**Choice of strain along [0001] under uniaxial stress for a set band gap of AlGa2N3 (P3m1)**

The question is at which strain along [0001] under uniaxial stress the band gap of AlGa2N3 (P3m1) reaches 2.171 eV, within 0.010 eV. Calculations with PBEsol in VASP 6.6.1 answer it. Each run must use one of the settings 0, +0.8, +1.6 and +2.4 %.

The search starts at 0 %. The value there is 2.302 eV. The opening run used the extreme setting at one end. Its value lay above the target. The remaining candidates all lie on one side of it. Of these, +0.8 % comes next. It yields 2.240 eV. Drawing a straight line through the last two results gives about +1.69 %. The closest setting available is +1.6 %. It yields 2.172 eV. This lies within the tolerance, and the search ends.